Which of 13 films with (11-20) faces has an ionisation energy of 5.775 eV, within 0.060 eV? The ionisation energy is calculated with PBEsol in VASP, one candidate at a time. For each candidate, the band gap is already available from earlier work. The table lists them.

| candidate | crystal structure | film | band gap (eV) |
|---|---|---|---|
| MgCdTeS(11-20) | – | 8 Å, Te at the surface | 1.34 |
| GaSb(11-20) | wurtzite | 4.3 Å | 1.25 |
| MgGeO3(11-20) | R-3 | 7.4 Å | 2.63 |
| GaIn2P3(11-20) | P3m1 | 6.1 Å | 0.51 |
| Cd5Se2S3(11-20) | R3m | 6.3 Å | 1.64 |
| Hg5Ge3Sn2S5(11-20) | – | 9 Å, Sn at the surface | 0.56 |
| NbSi3C4(11-20) | P3m1 | 6.3 Å | 0.29 |
| Ca2SbCl(11-20) | P3m1 | 4.6 Å | 1.43 |
| MgZnSe2(11-20) | R3m | 6.1 Å | 2.27 |
| Al3Ga2As5(11-20) | R3m | 6.0 Å | 0.19 |
| Al5SbAs4(11-20) | R3m | 8.2 Å | 0.86 |
| AlIn4Sb2P3(11-20) | R3m | 4.3 Å | 1.57 |
| ZnCd3Se2S2(11-20) | R3m | 4.1 Å | 2.13 |

To choose among the candidates, we use what earlier results show for films with (11-20) faces: a larger band gap mostly comes with a higher ionisation energy. The first candidate is Ca2SbCl(11-20), with an ionisation energy of 4.215 eV. The result is too low. We move to a crystal with a larger band gap, MgGeO3(11-20) (2.63 eV), which gives 7.038 eV. A straight line through the last two results puts the target at a band gap of about 2.09 eV. Of the crystals left, ZnCd3Se2S2(11-20) comes nearest, at 2.13 eV, and gives 5.906 eV. Too high, so a smaller band gap is wanted next. Cd5Se2S3(11-20), with 1.64 eV, gives 5.772 eV. Since this lies within the tolerance, the search ends with this crystal.